Finding a chosen transverse speed of sound among crystals of three elements

Which of 10 crystals of three elements has a transverse speed of sound of 1.459 km/s, within 0.100 km/s? The transverse speed of sound is calculated for one candidate at a time. The calculations use PET-OMat-S in UPET. The volume per atom of every candidate is known from earlier calculations. Here they are.

```
candidate  structure  volume per atom (Å³)
Si12SnC3        P3m1                17.052
Si3Ge2Sn          Cm                23.700
Na3Ag3As2       R-3m                23.910
NbW3Si8         Immm                13.953
Al3GaOs2          C2                14.266
LaCe2Ir9         R3m                18.318
GaNi6Si2       P-62m                11.298
ScIn3Pt2         R3m                22.498
Zn3BeS4        P-43m                18.644
YSc4N5          I4/m                12.201
```

For crystals of three elements, earlier results link two properties. When the volume per atom is larger, the transverse speed of sound is mostly lower. The search follows this trend.

The search begins with NbW3Si8. The transverse speed of sound is 4.204 km/s. Too high. The next candidate needs a larger volume per atom. That is Si3Ge2Sn, at 23.700 Å³. Its result is 3.250 km/s. That is too high. So the next crystal should have a larger volume per atom. The choice is Na3Ag3As2, with a volume per atom of 23.910 Å³. It gives 1.431 km/s. The value lies within the tolerance. The crystal we wanted has been found.